For YFeNi4 (P-6m2), the formation energy should reach −0.5799 eV/atom, within 0.0100 eV/atom. The task is to find the share of Ni replaced by Pt at which this happens. Each run is a SevenNet-0 calculation in SevenNet. Runs are possible only at the following settings: 0, 25, 50, 75 and 100 %.

The search begins at 0 %. Here the result is −0.2678 eV/atom. A value above the target at the end of the range leaves only one direction open. The run with 50 % comes next and gives −0.4928 eV/atom. The last two runs define a straight line. This line reaches the target at roughly 69 %. The run at the nearest setting, 75 %, gives −0.5504 eV/atom. The value moved toward the target, but it did not reach it. So I went further, to 100 %. The result is −0.5867 eV/atom. This result is within the tolerance of the target. The search ends here.

Here are all the runs in the order they were carried out.

| share replaced (%) | formation energy (eV/atom) |
|---|---|
| 0 | −0.2678 |
| 50 | −0.4928 |
| 75 | −0.5504 |
| 100 | −0.5867 |